Looking for the right maximum atomic spin moment among crystals that contain gallium

Out of 12 crystals that contain gallium, which one comes to a maximum atomic spin moment of 1.9 μB, within 0.2 μB? We check the candidates one after another with PBE+U in VASP 6.6.1. Previous calculations provide a starting point: the volume per atom of each candidate, shown here.

```
candidate	volume per atom (Å³)
Ga2Ni3O6 (Cm)	11.4
Li4V3GaO8 (C2/m)	9.4
Eu6Ga16Os7 (Fm-3m)	18.6
GdGaRh (Pnma)	19.6
GdGa8Cu2Rh2 (Fmmm)	16.2
VGaO4 (P3_121)	17.2
RbGaCoF6 (Imma)	15.7
LiVGaO4 (C2/c)	10.6
GdGaB4 (Cmmm)	10.8
Eu4Ga16Rh3 (P4/mmm)	19.6
Gd3Al10Ga2 (Imm2)	20.3
Sr3Eu2Ga9 (R-3m)	24.2
```

Past results for crystals that contain gallium point the way, since a larger volume per atom in these crystals has mostly come with a larger maximum atomic spin moment. Our first calculation, for LiVGaO4, gives 1.0 μB. That is too low, so the next pick has a larger volume per atom: Ga2Ni3O6, at 11.4 Å³. It gives 1.8 μB. This is the crystal we were looking for.